The aim of this part of the work was to locate the pressure for which the lattice parameter a of GaN (zinc blende) equals 4.5257 Å within a tolerance of 0.0020 Å. The calculations were carried out with PBE in Quantum ESPRESSO 7.5. Since runs are possible only at 0, 1.5, 3 and 4.5 GPa, the answer is restricted to these values.

The search started from 4.5 GPa, which gives a value of 4.5150 Å. It is known that pressure usually shortens the lattice parameters. As the current result was too low, this pointed to 3 GPa as the next setting, and the run there gave 4.5270 Å. At 3 GPa, the value of 4.5270 Å meets the target of 4.5257 Å, after two runs in total. If one interpolates between the runs, the target of exactly 4.5257 Å is reached near 3.16 GPa.